For ZnS (zinc blende), we search for the share of Zn replaced by Hg that yields a mean nearest-neighbour distance of 2.35 Å within 0.01 Å, running SCAN+rVV10 calculations in VASP 6.6.1. Only the settings 0, 25, 50, 75 and 100 % enter the calculations, so the answer must come from among them.

At 0 %, the first calculation yields 2.33 Å. Because the opening run already sits at the end of the range and falls short of the target, the search can only continue in one direction. The next run uses 50 % and yields 2.38 Å. From the last two runs, a linear estimate gives about 20 %. The nearest setting we can use is 25 %, which yields 2.35 Å. That meets the target: at 25 %, the result is 2.35 Å, after three runs in all.